Target: a transverse strain of -0.582 % for NaMgSb (P4/nmm), to within 0.060 %. Variable: strain along [110] under uniaxial stress. Calculations: PBEsol, GPAW 26.7.0. Calculations are available only at -2, -1, +1 and +2 %.

The search begins at +1 % with a result of -0.302 %. It is known that a crystal that is stretched in one direction usually shrinks across it. As the value so far is too high, the search continued with +2 %. The result was -0.591 %.

The deviation from the target -0.582 % is within the tolerance, so the search stops here. The setting for exactly -0.582 %, interpolated from the runs, is about +1.97 %.